Search over 9 crystals of space group P4/mmm that contain oxygen. Target density of states near the Fermi level: 0.352 states/eV per atom within 0.007 states/eV per atom. Each candidate is a separate PBE calculation in the unnamed plane-wave code.

Earlier calculations give the mean nearest-neighbour distance for every candidate. These values are listed here.

| candidate | mean nearest-neighbour distance (Å) |
|---|---|
| SnPbBi2O6 | 2.3594 |
| La2ScFeO6 | 2.1041 |
| RuSnPb2O6 | 2.1785 |
| Sr2RuSnO6 | 2.1691 |
| SrCaNb2O6 | 2.1816 |
| K2RuMoO6 | 2.1002 |
| LaYFe2O6 | 2.0639 |
| Ba2RuSnO6 | 2.2073 |
| Ca2RuSnO6 | 2.1414 |

Earlier results for crystals of space group P4/mmm that contain oxygen show a trend. Those with a larger mean nearest-neighbour distance mostly have a lower density of states near the Fermi level. This guides the choice of the next candidate. Starting candidate: Ba2RuSnO6, with 0.327 states/eV per atom. Too low. So the next pick has a smaller mean nearest-neighbour distance. SrCaNb2O6, with 2.1816 Å, gives 0.258 states/eV per atom. SrCaNb2O6 went the wrong way. So the mean nearest-neighbour distance alone does not decide the result. The search continues. Since the result falls short of the target, K2RuMoO6 is chosen next for its smaller mean nearest-neighbour distance of 2.1002 Å. Its value is 0.348 states/eV per atom. This is the crystal that was looked for. The search ends here.